How I found the biaxial strain in the (001) plane for a chosen effective electron mass in LaCN2Cl (P2_1/m)

To find the biaxial strain in the (001) plane that brings the effective electron mass of LaCN2Cl (P2_1/m) to 1.7 mₑ (within 0.1 mₑ), I ran a series of PBEsol calculations in VASP. Runs are only possible at -3.6, -2.4, -1.2 and 0 %, so I'll stick to those.

At 0 % the first calculation gives 2.0 mₑ. With the first run placed at one end of the range of settings and its result too high, all remaining candidates lie on a single side. Among them, -1.2 % comes next, and it gives 1.5 mₑ. The target of 1.7 mₑ lies between the results for -1.2 % and 0 %, which are neighbouring settings, but neither result is within the tolerance. The closer one is -1.2 %, with 1.5 mₑ. A straight line between the two results reaches the target at about -0.7 %.